Here the task is to find, among 11 crystals of space group C2/m that contain oxygen, a crystal whose minimum direct gap is 3.3 eV, with a tolerance of 0.1 eV. Each candidate is calculated separately with HSEsol, running VASP 6.6.1. The geometries used here come from an earlier relaxation with PBE, which is a different method.

I already know the mean atomic mass of all candidates. Here it is:

| candidate | mean atomic mass (u) |
|---|---|
| Ge3SnO8 | 38.72 |
| HfSi3O8 | 32.56 |
| ScInO3 | 41.55 |
| CaV2O6 | 26.44 |
| HfGe3O8 | 43.70 |
| In2Si2O7 | 36.16 |
| TiGe3O8 | 32.81 |
| Si3SnO8 | 27.58 |
| SiGe3O8 | 31.16 |
| Sc2Si2O7 | 23.46 |
| MgH4Cl2O2 | 14.58 |

Earlier results for crystals of space group C2/m that contain oxygen show that those with a higher mean atomic mass mostly have a smaller minimum direct gap. I use this to guide my choice. For HfSi3O8, the first candidate, I find 5.1 eV. Too high, then. I move to HfGe3O8, whose mean atomic mass is higher at 43.70 u, and get 3.3 eV. That meets the target 3.3 eV within the tolerance, so the search ends with this crystal.